We calculate the maximum zone-centre phonon frequency without LO shift of 11 crystals of space group Pmm2 one by one with PBEsol in SIESTA 5.4.2 until one lands within 10.0 cm⁻¹ of 398.4 cm⁻¹. We already know the volume per atom of each candidate from earlier calculations, listed here.

```
candidate,volume per atom (Å³)
TaZn2SbAs4,24.86
AlInSbAs,28.89
HgSnTeSe,27.50
AlInAsP,24.40
GaInAsN,19.00
VCd2SbAs4,26.39
ZrMoSi2,16.12
InBAsP,19.01
TaCd2SbAs4,27.54
NbCd2SbAs4,27.65
WMoN2,10.04
```

Earlier results for crystals of space group Pmm2 show that a larger volume per atom mostly goes with a lower maximum zone-centre phonon frequency without LO shift. This guides the choice of the next candidate.

First, InBAsP yields 604.6 cm⁻¹. That is too high, so the next candidate has a larger volume per atom: NbCd2SbAs4, at 27.65 Å³. It gives 298.6 cm⁻¹. The linear estimate from the last two results points to a volume per atom near 24.83 Å³. We take TaZn2SbAs4 (24.86 Å³), the nearest of those left, and get 270.1 cm⁻¹. The value for TaZn2SbAs4 goes the wrong way despite its volume per atom. The rule of thumb has limits, and the search carries on. To raise the value, we pick a crystal with a smaller volume per atom, AlInAsP at 24.40 Å³. It gives 407.3 cm⁻¹. That result matches the target within the tolerance, and this crystal is the one the search looks for.